The task is to tune the share of Cu replaced by Ni for Cu3Sn (Pmmn) until its volume per atom is 12.53 Å³, give or take 0.08 Å³. Each run is an r2SCAN calculation in VASP 6.6.1. Runs are possible only at 0, 16.7, 50 and 100 %.

Starting at 16.7 % gives 13.74 Å³. The value is too high. We do not yet know the direction, so we try 0 %. This gives 14.07 Å³.

From the last two runs, a linear estimate gives about 78 %. The closest setting we can use is 100 %. This gives 12.57 Å³. Close enough. The search stops after three runs.